Let's find which of 9 crystals that contain bismuth reaches a minimum direct gap of 2.82 eV, within 0.07 eV. The minimum direct gap of each candidate comes from HSE06 in the unnamed code, one at a time. One thing to keep in mind: the structures were relaxed beforehand with a different method, r2SCAN. Here's the mean atomic mass of each candidate, known before we start.

\begin{tabular}{lrr}
\hline
candidate & structure & mean atomic mass (u) \\
\hline
TiPbBi2O6 & Pmm2 & 77 \\
LaBiO4 & C2/c & 69 \\
Sr2Ca2BiSbO & I4mm & 86 \\
SrBi2O6 & P-31m & 67 \\
HfPbBi2O6 & Pmm2 & 90 \\
NaTi2BiO6 & R3 & 42 \\
TaNbBi2O10 & Pm & 61 \\
LuBiO4 & C2/c & 75 \\
SrBiAsO6 & P312 & 52 \\
\hline
\end{tabular}

Earlier results for crystals that contain bismuth show that those with a higher mean atomic mass mostly have a smaller minimum direct gap. That gives us a way to choose the next candidate.

The first candidate is HfPbBi2O6, which gives 2.22 eV. Too low. We go to a lower mean atomic mass and take TiPbBi2O6, whose mean atomic mass is 77 u. That gives 2.81 eV. The result for TiPbBi2O6 is 2.81 eV, which meets the target after two runs altogether.